# Finding the share of Al replaced by Li at which CaAl2 (cubic Laves) reaches a target density

The density of CaAl2 (cubic Laves) should come to 1.151 g/cm³, within 0.070 g/cm³. Calculations in SIESTA with PBEsol show at which share of Al replaced by Li this happens. Runs are possible only at 0, 25, 62.5, 87.5 and 100 %.

Starting at 0 %, the calculation returns 2.504 g/cm³. The first run uses the setting at one end of the range and gives a value that is too high. Only settings on one side remain, so 25 % comes next. It gives 2.176 g/cm³. The change points the right way but falls short. We continue to 62.5 % and get 1.649 g/cm³. A straight line through the last two results puts the target at roughly 98 %. At 100 %, the nearest setting available, the value is 1.112 g/cm³. This lies within the tolerance, so the search ends after four runs.